For CdCN2 (R-3m), the thickness of a film with (11-20) faces is sought at which the mean nearest-neighbour distance equals 1.488 Å to within 0.001 Å. The runs were made in the unnamed plane-wave code with r2SCAN. Runs are possible at 5.3, 8.8, 12.3 and 15.9 Å and at no other settings.

A first run was made at 5.3 Å, giving 1.471 Å. The first run used an extreme setting and gave too low a value. The search can therefore proceed in one direction only, and 12.3 Å is selected next. The result is 1.495 Å.

Since the target falls between the values at 5.3 Å and 12.3 Å, a run at 8.8 Å, between the two, was made and gave 1.488 Å. The result lies within the tolerance of the target, and no further runs are made. In total, three runs were required.